The question taken up next concerns GaTlBi2 (P4/mmm): which pressure gives it a mean nearest-neighbour distance of 3.4192 Å, to within 0.0050 Å? It is settled by calculations with PBE in VASP 6.6.1. Calculations are available at 0, 1.5, 3 and 6 GPa and at no other settings.

We begin at 1.5 GPa, where the calculation yields 3.3873 Å.

So far the result is too low. It is known that pressure usually brings the atoms closer together, and this points the search toward 0 GPa. The value there is 3.4190 Å.

The target of 3.4192 Å is thereby met within the tolerance, after two runs in all.